**Finding a target band gap within crystals that contain sulfur**

Using HISS in the unnamed plane-wave code, we calculate the band gap of 11 crystals that contain sulfur one by one until a value of 3.0 eV, within 0.1 eV, is found. The calculations start from structures that had been relaxed with HSE06.

The following table gives the mean atomic mass, which is known for all candidates.

<table>
<tr><th>candidate</th><th>structure</th><th>mean atomic mass (u)</th></tr>
<tr><td>SiS2</td><td>C222_1</td><td>30.7</td></tr>
<tr><td>Cu2HgGeS4</td><td>I-42m</td><td>66.1</td></tr>
<tr><td>Pb7Se2S5</td><td>C2/m</td><td>126.3</td></tr>
<tr><td>Ag3AsS4</td><td>Pmn2_1</td><td>65.8</td></tr>
<tr><td>Sc2TeS2</td><td>Immm</td><td>56.3</td></tr>
<tr><td>CdHg2Se2S</td><td>Cmc2_1</td><td>117.3</td></tr>
<tr><td>Zn2Cd2SeS3</td><td>R3m</td><td>66.3</td></tr>
<tr><td>AgGaS2</td><td>P3m1</td><td>60.4</td></tr>
<tr><td>Bi2SO2</td><td>Pnnm</td><td>96.4</td></tr>
<tr><td>Cu2SiS3</td><td>Cmc2_1</td><td>41.9</td></tr>
<tr><td>MgGeS3</td><td>R-3</td><td>38.6</td></tr>
</table>

For crystals that contain sulfur, earlier results indicate that the band gap is mostly smaller when the mean atomic mass is higher. The search makes use of this.

We start with Zn2Cd2SeS3, which gives 2.6 eV.

With the result below the target, we continue with Sc2TeS2, whose mean atomic mass is lower at 56.3 u. It gives 2.0 eV.

Contrary to the rule of thumb, Sc2TeS2 takes the result further from the target. The mean atomic mass evidently does not decide alone, and we continue. Since the result is too low, the next candidate should have a lower mean atomic mass. We choose SiS2, with 30.7 u, and obtain 4.2 eV.

From the last two results, a linear estimate suggests a mean atomic mass of about 44.7 u. We therefore calculate Cu2SiS3, whose mean atomic mass of 41.9 u is the closest left, and obtain 3.0 eV.

The search thus ends with this crystal, which meets the target within the tolerance.